Task: determine the share of Se replaced by S for which the band gap of MoTeSe (single layer) equals 1.335 eV to within 0.010 eV, using r2SCAN calculations in VASP. Restrict the search to 0, 33.3, 66.7 and 100 %, since these are the only settings at which runs can be carried out.

A first calculation at 66.7 % yields 1.167 eV. The value is below the target. With a single run the direction is unknown, so we try 33.3 %, which gives 1.286 eV. Not far enough yet. Going on to 0 % gives 1.337 eV. That lies within the tolerance, and the search is complete after three runs. Exactly 1.335 eV corresponds, by interpolation, to about 1.3 %.